For Y2C (R-3m), the biaxial strain in the (0001) plane is sought at which the Fermi velocity comes to 2.635 ×10⁵ m/s (within 0.020 ×10⁵ m/s). The runs use r2SCAN in the unnamed plane-wave code. The accessible settings are limited to -3, -2, -1 and 0 %.

First run: 0 %, giving 2.336 ×10⁵ m/s.

The value from the first run, taken at an end of the range, is too low. This leaves the settings on one side only, and -2 % comes next, giving 2.548 ×10⁵ m/s.

A straight line through the last two runs reaches the target at about -2.8 %. The nearest available setting is -3 %, which gives 2.648 ×10⁵ m/s.

The result is close enough to 2.635 ×10⁵ m/s, and the search is complete after three runs.